I search 11 crystals that contain aluminium for a volume per atom of 10.5 Å³, within 0.6 Å³. Each candidate gets its own MACE-MPA-0 calculation in MACE 0.3.16. Each candidate's mean atomic mass, already known beforehand, is in the table below.

| candidate | structure | mean atomic mass (u) |
|---|---|---|
| Al3GaSb4 | P-4m2 | 79.7 |
| AlRuBi2O6 | R-3 | 64.2 |
| Al3InN4 | R-3m | 31.5 |
| Ta3Al5 | Pmmm | 84.7 |
| Al4Sb3As3P4 | R3m | 58.7 |
| AlGa2SbP2 | P3m1 | 58.4 |
| Sc4AlN5 | I4/m | 27.7 |
| Al5InAsN5 | P3m1 | 32.9 |
| ScAlO3 | Imma | 24.0 |
| AlMo4S8 | F-43m | 51.3 |
| AlGaCu2O4 | C2/m | 36.0 |

For crystals that contain aluminium, earlier results show the mean atomic mass and the volume per atom mostly rising together. I use this to pick the next candidate.

The first candidate is Ta3Al5, with a volume per atom of 16.2 Å³. Since the result lies above the target, I pick AlRuBi2O6, whose mean atomic mass is lower at 64.2 u. It gives 12.1 Å³. Going by a straight line through the last two results, the target lies near a mean atomic mass of 56.2 u. The closest remaining candidate is AlGa2SbP2, at 58.4 u, which gives 23.7 Å³. The value for AlGa2SbP2 moves away from the target, which shows that the mean atomic mass is not the whole story. Since the result lies above the target, I pick ScAlO3, whose mean atomic mass is lower at 24.0 u. It gives 9.7 Å³. A linear estimate places the target at a mean atomic mass near 26.0 u. Among the remaining crystals, Sc4AlN5 with 27.7 u is closest. It gives 10.9 Å³. That is within the tolerance, so this is the crystal the search was for.